In this example we search among 12 crystals that contain silver. The goal is an effective electron mass of 0.31 mₑ, within 0.02 mₑ. We run r2SCAN calculations in VASP 6.6.1, one candidate after another. Earlier calculations give the band gap of each candidate. The table below lists these values.

| candidate | structure | band gap (eV) |
|---|---|---|
| AlGaAg2O4 | P-6m2 | 1.4 |
| ZnAg2HgAs2S6 | P1 | 1.8 |
| Ag2CO3 | P2_1/m | 0.8 |
| TlAgTe | Cmcm | 0.7 |
| Cs3K2AgSb2 | R-3m | 1.5 |
| BeAg2SiS4 | P1 | 2.2 |
| AgNbO3 | R-3 | 2.7 |
| Ca2AgAu3Si2S8 | P2 | 1.3 |
| BeAg2SnSe4 | I-4 | 0.9 |
| Ag2PbO2 | I4_1/amd | 1.2 |
| Ba2Cu3AgO4 | C2/m | 1.9 |
| ZnAg2SiTe4 | I-4 | 1.1 |

Here is a useful pattern from earlier results. Among crystals that contain silver, the effective electron mass is mostly larger when the band gap is larger. This guides the search.

We start with BeAg2SnSe4. The calculation gives 0.12 mₑ.

The target is higher than this. We move to a crystal with a larger band gap. That is ZnAg2SiTe4, at 1.1 eV. The result is 0.11 mₑ.

The result for ZnAg2SiTe4 is a surprise. It lies further from the target, although the band gap suggested otherwise. The band gap is not the only factor. The search continues. We are below the target. We therefore move to a larger band gap. The candidate AlGaAg2O4 has 1.4 eV and gives 0.47 mₑ.

A linear estimate from the last two results places the target near a band gap of 1.3 eV. The closest remaining candidate is Ca2AgAu3Si2S8, at 1.3 eV, giving 0.31 mₑ.

That is a match. The crystal meets the target of 0.31 mₑ, and the search ends after four runs.